**Maximum zone-centre phonon frequency without LO shift among crystals that contain barium**

The question: which of 10 crystals that contain barium has a maximum zone-centre phonon frequency without LO shift of 822 cm⁻¹, within 20 cm⁻¹? The maximum zone-centre phonon frequency without LO shift is calculated with r2SCAN in the unnamed code, for one candidate at a time.

We start from known values. Earlier calculations give the bulk modulus listed here for each candidate.

| candidate | structure | bulk modulus (GPa) |
|---|---|---|
| Ba2SrHf3O9 | P4/mmm | 172 |
| BaIn2 | P4/nmm | 31 |
| Ba3Hf2PbO9 | P4/mmm | 155 |
| BaCaSn2O6 | P4/mmm | 164 |
| Ba3Hf2SnO9 | P4/mmm | 167 |
| BaZrS3 | Pnma | 54 |
| BaCaHf2O6 | P4/mmm | 173 |
| Ba3ZrHf2O9 | P-3m1 | 168 |
| BaAlGa | P-6m2 | 40 |
| Ba2MgTeO6 | Fm-3m | 126 |

Among crystals that contain barium, a higher bulk modulus mostly goes with a higher maximum zone-centre phonon frequency without LO shift. We use this to choose the next candidate. Start with Ba2SrHf3O9. The calculated maximum zone-centre phonon frequency without LO shift is 788 cm⁻¹. The result is below the target. We move to BaCaHf2O6, with a higher bulk modulus of 173 GPa. Its result is 831 cm⁻¹. So this crystal is the one sought. We stop here.